### How a crystal with a target density is picked out from crystals of space group Cm that contain sulfur

The question is which of 12 crystals of space group Cm that contain sulfur has a density of 6.270 g/cm³, within 0.100 g/cm³. It is answered by calculating the density of the candidates one by one, with rVV10 in the unnamed plane-wave code.

Before the search is started, the mean atomic mass is known for every candidate, as shown below.

```
candidate	mean atomic mass (u)
WMoTe2S2	99.85
Zr3TiSe4S4	63.81
ReSnSe2S2	87.83
Sn3Pb3Te3SeS2	125.30
ZrTi3Se4S4	56.58
Pd2SiGeS6	50.59
Pt2MoSnS8	71.78
Ga2SeS	62.62
SnSeS	76.58
Ge3Sn3Te3SeS2	91.66
Ge2SnPbSe3S	92.52
Ga4SeS3	56.76
```

Among crystals of space group Cm that contain sulfur, a higher mean atomic mass has mostly been found together with a higher density in earlier results. The search is guided by this rule.

1. The search is started with ZrTi3Se4S4. Its density comes out as 4.223 g/cm³.
2. This result is too low, so a crystal with a higher mean atomic mass is chosen next: WMoTe2S2, whose mean atomic mass is 99.85 u. It gives 7.218 g/cm³.
3. A linear estimate from the last two results gives a mean atomic mass of about 86.15 u for the target. Among those left, ReSnSe2S2 is nearest with 87.83 u. It gives 6.217 g/cm³.

Since the result is close enough to the target, 6.270 g/cm³, this crystal is taken as the answer.